# The pressure at which BaSrSeO (P4/mmm) reaches a given volume per atom

This part of the data set asks at which pressure the volume per atom of BaSrSeO (P4/mmm) reaches 26.698 Å³, within 0.100 Å³. The answer comes from calculations with PBE in ABINIT. Calculations exist at 0, 2, 4 and 6 GPa. Settings in between were not run.

The first run, at 0 GPa, gives 27.814 Å³.

At this point the value is too high. The search continues on the side given by the fact that pressure lowers the volume per atom, which leads to 4 GPa and a result of 25.880 Å³.

Drawing a straight line through the last two results puts the target near 2.3 GPa. The closest setting that can be used is 2 GPa, and it gives 26.748 Å³.

This is within the tolerance, and the search ends after three runs.